Finding the pressure that gives In2Co (Fddd) the wanted density

The aim here is to find the pressure at which the density of In2Co (Fddd) reaches 9.711 g/cm³, within 0.040 g/cm³. The calculations use r2SCAN+rVV10 in the unnamed code. Calculations were possible only at 0, 2.5, 5, 7.5 and 10 GPa.

The search begins at 0 GPa, with a result of 8.989 g/cm³. The value so far is too low. Since pressure raises the density, the next setting should lie on the side that corrects this, so we try 2.5 GPa, which gives 9.198 g/cm³. A straight line through the last two runs reaches the target at about 8.6 GPa. The nearest available setting is 7.5 GPa, which gives 9.565 g/cm³. Drawing a straight line through the last two results, we expect the target at about 9.5 GPa. The nearest setting we can use is 10 GPa. It gives 9.730 g/cm³. With this result inside the tolerance, we can stop the search.